Searching among films that contain aluminium for a given surface energy

Here the question is which crystal among 12 films that contain aluminium reaches a surface energy of 2.201 J/m², within 0.050 J/m². We calculate the surface energy candidate by candidate with PET-OMat-S in UPET 0.3.1. Before starting, we gather the mean nearest-neighbour distance of each candidate from earlier calculations in the following table.

```
candidate,crystal structure,film,mean nearest-neighbour distance (Å)
ScAlN2(11-20),R-3m,6.1 Å,1.937
V2AlFe3(110),P4/mmm,8.0 Å,2.380
TaAl(11-20),WC type,7.3 Å,2.776
Al2GaAs3(11-20),P3m1,10.0 Å,2.464
ScAlAg2(110),Heusler,4.6 Å,2.791
Al2CoNi(100),I4/mmm,4.1 Å,2.471
TiAl2W3C2(11-20),P3m1,7.5 Å,2.223
TiAl(010),C2/m,4.4 Å,2.664
MnAl(101),P4/mmm,12.8 Å,2.604
ZrAl3(100),I4/mmm,8.0 Å,2.824
TiAlRu2(110),P4/mmm,4.3 Å,2.535
Al5GaN6(10-10),P31m,4.7 Å,1.838
```

Among films that contain aluminium, earlier results show that the surface energy is mostly lower when the mean nearest-neighbour distance is larger, which gives us a sensible order in which to test the candidates.

The calculation for V2AlFe3(110), our first candidate, yields 2.400 J/m².

Since we are above the target, the next candidate should have a larger mean nearest-neighbour distance. We choose TiAlRu2(110), whose mean nearest-neighbour distance is 2.535 Å, and get 2.329 J/m².

A straight line through the last two results puts the target at a mean nearest-neighbour distance of about 2.814 Å. Nearest remaining: ZrAl3(100) (2.824 Å), which gives 1.598 J/m².

From the last two results, a linear estimate gives a mean nearest-neighbour distance of roughly 2.586 Å. Among the candidates left, MnAl(101) is nearest with 2.604 Å. The result is 1.668 J/m².

No untried candidate has a mean nearest-neighbour distance between 2.535 Å and 2.604 Å, which is the range that the results so far and the guiding rule point to for the crystal we are after. The search for a crystal meeting the target of 2.201 J/m² therefore finishes after four runs without a match, and the best result remains that of TiAlRu2(110), at 2.329 J/m².